## Finding the biaxial strain in the (0001) plane that gives Ta3NbV2N6 (P321) a wanted in-plane stress

The question is which biaxial strain in the (0001) plane gives Ta3NbV2N6 (P321) an in-plane stress of -11.47 GPa, to within 1.00 GPa, and it is answered by PBEsol calculations in VASP 6.6.1. Here the available settings are -1.6, -0.8, +0.8 and +1.6 %, and results exist for no others.

A first calculation at +0.8 % yields 5.38 GPa.

We know that more stretching needs more tensile stress. With the value so far too high, this tells us to continue with -1.6 %, and that run yields -11.43 GPa.

The result agrees with -11.47 GPa to within the tolerance, and no further runs are needed.